### The ionisation energy of CdGeN2 (P3m1) as a function of thickness of a film with (11-20) faces

Using PBEsol in SIESTA 5.4.2, we looked for the thickness of a film with (11-20) faces at which the ionisation energy of CdGeN2 (P3m1) comes to 5.084 eV, allowing a deviation of 0.020 eV. The available runs are restricted to 4.9, 6.6, 8.2 and 9.8 Å, and intermediate settings were not computed.

Starting at 8.2 Å, we obtain 4.929 eV. That falls short of the target. To learn which way to move, we ran a second calculation at 9.8 Å, with a result of 4.871 eV. The value moved away from the target, and the next run was therefore at 4.9 Å, on the opposite side. It gives 5.253 eV. Between 4.9 Å and 8.2 Å the value passes the target, so 6.6 Å is chosen next. The result is 5.095 eV. This lies within the tolerance around the target of 5.084 eV, so the search ends after four runs.

The table below lists all runs described above, in the order in which they were made.

<table>
<tr><th>thickness (Å)</th><th>ionisation energy (eV)</th></tr>
<tr><td>8.2</td><td>4.929</td></tr>
<tr><td>9.8</td><td>4.871</td></tr>
<tr><td>4.9</td><td>5.253</td></tr>
<tr><td>6.6</td><td>5.095</td></tr>
</table>